Calculations with HSE06 in VASP 6.6.1 are used to locate the biaxial strain in the (001) plane at which MgZnS2 (P-4m2) has a mean nearest-neighbour distance of 2.3877 Å, within 0.0007 Å. Calculations are available only at -0.75, 0, +0.75 and +1.5 %.

The initial run is made at 0 % and gives 2.3825 Å.
It is known that stretching a crystal usually moves its atoms apart. Given a result that is too low, the search continued with +0.75 %, which gave 2.3874 Å.
This lies within the tolerance, and the search ends after two runs.